**Which of the crystals that contain sulfur has the wanted band gap**

The task is to find which of 12 crystals that contain sulfur has a band gap of 2.141 eV, within 0.100 eV. We calculate the band gap for one candidate at a time with G0W0@PBEsol in VASP 6.6.1. The geometries come from an earlier relaxation with r2SCAN. The following table gives the known mean atomic mass for each candidate.

```
candidate          mean atomic mass (u)
Cs2AlGaS4 (C2)                     61.3
K3AsS4 (I-42m)                     40.1
Zn4Te2SeS (P3m1)                   78.5
Be2GaCuS4 (I-42m)                  34.9
Li3PS4 (I-42m)                     22.5
GaInS3 (R3c)                       56.1
Be2InCuS4 (I-42m)                  40.6
Pb2SeS (P-3m1)                    131.4
Zn3BeS4 (P3m1)                     41.7
ZrS2 (Pca2_1)                      51.8
PtSnS4 (P-4m2)                     73.7
BaTiSO2 (P4/mmm)                   49.9
```

Among crystals that contain sulfur, a higher mean atomic mass mostly goes with a smaller band gap, according to earlier results. That helps us decide which candidate to try.

First we calculate Pb2SeS and get 0.757 eV. Too low. We pick Zn4Te2SeS, whose mean atomic mass is lower at 78.5 u, and obtain 1.178 eV. Since the result is too low, the next candidate should have a lower mean atomic mass. We take Cs2AlGaS4 (61.3 u) and get 4.963 eV. The last two results give a linear estimate of about 74.1 u for the mean atomic mass. Of the crystals still left, PtSnS4 is closest at 73.7 u. Its result is 2.116 eV. That matches the target within the tolerance, and the search ends with this crystal.